### Tuning the minimum direct gap of MnTlF3 (cubic perovskite) by pressure

This exercise finds the pressure giving MnTlF3 (cubic perovskite) a minimum direct gap of 1.76 eV, within 0.06 eV. All runs are r2SCAN calculations in the unnamed plane-wave code. Only the settings -2, -1, 0, 3, 7, 15, 30 and 50 GPa are available for runs.

The first run, at 0 GPa, gives 2.87 eV. Since the value is too high and the direction is unknown, we try -2 GPa. This gives 2.97 eV. A straight line through the last two points hits the target at about 22.2 GPa. At 15 GPa, the closest available, we obtain 2.38 eV. From the last two runs, a linear estimate gives roughly 32.9 GPa. The nearest setting is 30 GPa, with a result of 2.06 eV. A straight line through the last two runs reaches the target at about 44.1 GPa. The nearest available setting is 50 GPa, which gives 1.77 eV. The result lies within the tolerance, and the target of 1.76 eV is met after five runs.